The goal here is to find the share of N replaced by Se at which ZrHfN2 (P-6m2) has a lattice parameter a of 3.2239 Å, within 0.0030 Å. We answer this with PBEsol, using VASP. You may choose only among 0, 5.56, 12.5 and 25 %, since no other settings can be run.

As a starting point, we take 0 %. The result is 3.1417 Å.

The first run used a setting at one end of the range, and its value came out too low. Only settings on one side remain, so the next run uses 5.56 %. It gives 3.1750 Å.

If we draw a straight line through the last two results, it meets the target at roughly 13.7 %. We use the closest setting, 12.5 %, and obtain 3.2175 Å.

That step was in the right direction, but short of the target. A run further on, at 25 %, gives 3.2240 Å.

With this result close enough to 3.2239 Å, the search ends after four runs.